Among 11 crystals of three elements, the one with an extinction coefficient at 193 nm of 0.25, within 0.06, was sought by calculating one candidate after another with r2SCAN+rVV10 in VASP 6.6.1.

For each candidate, the minimum direct gap is already known from previous calculations and is shown below.

```
candidate,structure,minimum direct gap (eV)
Sc2Ge2O5,P-3m1,1.1
RbCdF3,cubic perovskite,5.6
GePb5O8,P-1,2.7
SiC2N4,Pn-3m,4.8
CsCdF3,cubic perovskite,5.3
SiPb5O8,P-1,2.7
Ge3SnO6,R3,3.6
SnPb5O8,P-1,3.0
NaCdF3,cubic perovskite,5.2
CaAg2S2,P-3m1,1.2
KCdF3,cubic perovskite,5.6
```

Since earlier results for crystals of three elements mostly pair a larger minimum direct gap with a lower extinction coefficient at 193 nm, candidates were chosen with this in mind. GePb5O8 is taken first, and its extinction coefficient at 193 nm comes to 1.47. The value is too high, which points to a crystal with a larger minimum direct gap, and RbCdF3, whose minimum direct gap is 5.6 eV, yields 0.23. This is the crystal that was sought, and the search ends here.